This section finds the pressure that gives TiSnN2 (R-3m) a density of 7.237 g/cm³, within 0.030 g/cm³. All runs used PBEsol as implemented in VASP. Only 0, 5, 10 and 15 GPa are available as settings for the runs.

The run at 0 GPa gives 6.705 g/cm³.

The current result is too low. Because pressure raises the density, the search moved to 5 GPa, which gave 6.896 g/cm³.

From a straight line through the last two results, the target lies at about 13.9 GPa. At 15 GPa, the closest setting, the value is 7.240 g/cm³.

The result is close enough to 7.237 g/cm³, so no further runs were needed.